The aim is to find, among 11 crystals of space group P6/mmm, one with a maximum zone-centre phonon frequency without LO shift of 262 cm⁻¹ to within 10 cm⁻¹. Each candidate is calculated in turn with PET-MAD-S 1.6 in UPET.

Known values of the volume per atom, from earlier calculations, are as follows:

| candidate | volume per atom (Å³) |
|---|---|
| Ti4Al3 | 16.24 |
| HfB2 | 9.78 |
| ScB2 | 10.05 |
| WS3 | 27.09 |
| Sr2PtGe3 | 34.13 |
| MgB2 | 9.38 |
| LuB2 | 11.03 |
| SrW6O18 | 14.39 |
| Al3Mo4 | 14.93 |
| YB2 | 12.24 |
| LaB2 | 13.67 |

Among crystals of space group P6/mmm, a larger volume per atom has mostly gone with a lower maximum zone-centre phonon frequency without LO shift in earlier results, and the search uses this as a guide.

The calculation for WS3, the first candidate, yields a maximum zone-centre phonon frequency without LO shift of 453 cm⁻¹. Too high. The next choice is Sr2PtGe3, whose volume per atom of 34.13 Å³ is larger, and its result is 266 cm⁻¹. With this, the crystal that was looked for is found.